Question: which pressure gives AlRu (CsCl type) a volume per atom of 13.18 Å³, to within 0.03 Å³? Runs with Quantum ESPRESSO 7.5 at the PBE level settle it. The calculations are limited to 0, 3, 6 and 12 GPa.

A first calculation at 0 GPa yields 13.54 Å³. With the value too high and given that pressure lowers the volume per atom, the search continues at 6 GPa: 13.17 Å³. The result is within tolerance, which ends the search after two runs.